This section searches 13 phosphorus-doped crystals for a crystal with a substitution energy of 6.48 eV, to within 0.20 eV. Each candidate in turn is calculated in the unnamed code with PBEsol. Earlier calculations give the change in volume per atom of each candidate, as listed in the following table.

```
candidate  crystal structure                     defect  change in volume (%)
TiV3O8                  Cmmm  P-doped, cell of 24 atoms                12.134
Sr3MnN3               P6_3/m  P-doped, cell of 28 atoms                 4.960
OsS2                    Pa-3  P-doped, cell of 48 atoms                 0.269
BaBiO3                   R-3  P-doped, cell of 30 atoms                 3.425
Ge9Sn                    R3m  P-doped, cell of 30 atoms                 0.049
Ga5SbAs4                  Cm  P-doped, cell of 30 atoms                -0.817
HfTa4C5                 C2/m  P-doped, cell of 30 atoms                 2.951
SiGeO4                C222_1  P-doped, cell of 24 atoms                 5.802
Si7Ge                     Pm  P-doped, cell of 32 atoms                -0.485
CdHgS2                Pna2_1  P-doped, cell of 32 atoms                -0.183
Mg2CdO3                P-3m1  P-doped, cell of 24 atoms                 6.646
CaMoO4                I4_1/a  P-doped, cell of 24 atoms                 6.602
Sn2TeS3                 R-3m  P-doped, cell of 24 atoms                 0.928
```

In the search that follows, one guide is the trend seen earlier for phosphorus-doped crystals: where the change in volume per atom is larger, the substitution energy is mostly higher as well.

1. The search starts with P-doped Sn2TeS3. Its substitution energy is 1.53 eV.
2. This is too low, so a crystal with a larger change in volume per atom comes next: P-doped Mg2CdO3, with 6.646 %. It gives 6.33 eV.

That matches the target of 6.48 eV within the tolerance, so this is the crystal that was looked for.